Finding the share of Sb replaced by Ge that gives GaSb (zinc blende) a desired lattice parameter a

The question here is at which share of Sb replaced by Ge the lattice parameter a of GaSb (zinc blende) reaches 6.19 Å, within 0.01 Å. Calculations with PBE in VASP 6.6.1 are used to answer it. Calculations are available only at the following settings: 0, 6.25, 12.5 and 25 %.

At 25 %, the first run gives 6.10 Å.
The opening run was placed at the edge of the range of settings. Its result fell short of the target, which leaves only the settings on one side to explore. Moving to 6.25 % gives 6.19 Å.
The result lies within the tolerance of the target value, so no further runs are needed.